Which of 8 crystals that contain silicon has a minimum direct gap of 0.696 eV, within 0.100 eV? Each candidate is calculated in turn. The calculations use revTPSS in VASP.

Known values of the mean atomic mass for the candidates are these.

| candidate | mean atomic mass (u) |
|---|---|
| SiC (wurtzite) | 20.0 |
| Si3N4 (Fd-3m) | 20.0 |
| SiC7 (P-43m) | 14.0 |
| Si3Ge (P3m1) | 39.2 |
| SiGe (P6_3mc) | 50.4 |
| SiO2 (P4_12_12) | 20.0 |
| HfSi5N8 (R-3m) | 30.8 |
| Mg4SiSnO8 (P3m1) | 26.6 |

The candidates are crystals that contain silicon. For such crystals that contain silicon, earlier results link a higher mean atomic mass with a smaller minimum direct gap in most cases. The choice relies on this link.

First candidate: SiC. The calculation gives 3.902 eV. This lies above the target. The search moves to a higher mean atomic mass. The candidate is SiGe (50.4 u), and it gives 0.700 eV. It matches the target of 0.696 eV. The search stops after two runs.